The aim is to find the pressure for which WSnSe4 (P2/m) has a density of 7.3 g/cm³, with a tolerance of 0.1 g/cm³. Each run is a calculation with rev-vdW-DF2 in VASP. Results can be looked up for the settings 0, 1, 2 and 4 GPa, but not for any intermediate setting.

We start at 0 GPa, which gives 7.1 g/cm³. We know that pressure raises the density. With the value too low, the next run uses 1 GPa and gives 7.3 g/cm³. The result lies within the tolerance, and no further runs are needed.